Identification of a crystal with a given density of states near the Fermi level among crystals that contain carbon

The aim was to identify, among 11 crystals that contain carbon, a crystal whose density of states near the Fermi level equals 0.373 states/eV per atom to within 0.010 states/eV per atom. Calculations at the revPBE level were run with ABINIT for one candidate at a time. Prior to these calculations, the structures were relaxed with PBEsol.

For all candidates, the mean atomic mass was known beforehand. The values are given below.

| candidate | structure | mean atomic mass (u) |
|---|---|---|
| Zr4Al2CN | P-3m1 | 56 |
| TaSiC2 | P6_3mc | 58 |
| NbSiC2 | P6_3mc | 36 |
| Ta3Nb2C5 | R-3m | 79 |
| Si2C | P3m1 | 23 |
| TiNbAsC | R3m | 57 |
| AlC2N | Pmm2 | 16 |
| SiC | NiAs type | 20 |
| Ti2W3CN4 | P3m1 | 72 |
| TiNbCN | R3m | 42 |
| SiC | rock salt | 20 |

The selection is guided by earlier results for crystals that contain carbon, in which a higher mean atomic mass mostly went with a higher density of states near the Fermi level.

For Si2C, calculated first, the result was 0.199 states/eV per atom. A result below the target was obtained, so Zr4Al2CN was selected, having a higher mean atomic mass of 56 u. The calculation gave 0.375 states/eV per atom. This crystal meets the tolerance and is recorded as the result of the search, which required two runs.